This search looks for the biaxial strain in the (0001) plane that gives W3MoSe8 (P-6m2) a minimum direct gap of 1.29 eV ± 0.01 eV. The runs are made with PBE+D3(BJ) in VASP. Runs are possible only at -1, -0.5, 0, +0.5 and +1 %.

At -1 %, the first calculation gives 1.39 eV. The first run used an end setting. Its result is too high. So the remaining candidates all lie on one side. The run at -0.5 % comes next. It yields 1.34 eV. A straight line through the last two runs reaches the target near 0.00 %. The nearest available setting is 0 %, which gives 1.29 eV. This is within the tolerance. The search ends.